Goal: find the share of As replaced by Si at which AlInAs2 (P-4m2) has a lattice parameter c of 5.9546 Å, within 0.0070 Å. We use PBE calculations in GPAW. The data set covers 0, 6.25, 12.5 and 25 % and no other settings.

The first run, at 12.5 %, gives 6.0207 Å. This is above the target, and the direction is not yet known. The next run is at 0 % and gives 5.9512 Å.

This is within the tolerance. The search ends here. For exactly 5.9546 Å, interpolation between the runs gives about 0.61 %.